The aim was to find the share of Li replaced by K at which the lattice parameter a of LiNbO3 (R3c) reached 5.321 Å, within 0.030 Å. This was done with PBEsol calculations in Quantum ESPRESSO. The calculations were restricted to the settings 0, 25, 50, 75 and 100 %, and no other values were accessible.

At 50 %, the first run gave 5.541 Å. The value lay above the target, but one run did not indicate the direction of change. A second run at 75 % gave 5.622 Å. Since the last step had led away from the target, the search turned to the other side, to 25 %, which gave 5.330 Å. That value was close enough to 5.321 Å, and no further runs were made. In total the search took three runs.